Using PBEsol+D3(BJ) in GPAW, I went through 14 sheets that contain tellurium one at a time to find one with an ionisation energy of 4.72 eV, allowing 0.04 eV. Before these runs, the structures had already been relaxed with PBE+D3(BJ).

For each candidate, the band gap from earlier calculations is shown in the table.

| candidate | form | band gap (eV) |
|---|---|---|
| Bi3SbTe6 | 2 layers | 0.456 |
| InCuTe2 | 3 layers | 0.253 |
| TeO2 | 2 layers | 2.201 |
| GaTe | 2 layers | 0.801 |
| Bi2Sb2Te3S3 | single layer | 0.750 |
| Bi4Sb2Te9 | 2 layers | 0.499 |
| Bi2Te3 | 2 layers | 0.580 |
| Bi2TeSe2 | 3 layers | 0.617 |
| BiSb3Te6 | 3 layers | 0.274 |
| Bi2Sb4Te6Se3 | 2 layers | 0.462 |
| Sb2Te2O | 2 layers | 0.406 |
| Ga3Te2Se | 2 layers | 1.244 |
| Ga4TeSe3 | 2 layers | 1.186 |
| BiSb3Te5Se | single layer | 0.711 |

I relied on a trend seen in earlier results for sheets that contain tellurium: a larger band gap mostly came with a higher ionisation energy. My first pick was Bi2Sb2Te3S3, with a result of 5.35 eV. Too high, so I moved to a smaller band gap and tried InCuTe2, whose band gap is 0.253 eV. The result was 4.21 eV. The last two points, on a straight line, pointed to a band gap of about 0.475 eV. Among the remaining crystals, Bi2Sb4Te6Se3 with 0.462 eV was closest. It gave 4.77 eV. A straight line through the last two results put the target at a band gap of about 0.443 eV. Of the crystals left, Bi3SbTe6 came nearest (0.456 eV), and it gave 4.93 eV. The step to Bi3SbTe6 led away from the target, against expectation, so the band gap did not tell the whole story. The search continued. Since the value was too high, I went for BiSb3Te6, with a smaller band gap of 0.274 eV. It came out at 4.72 eV. With this crystal inside the tolerance, the search was complete after five runs.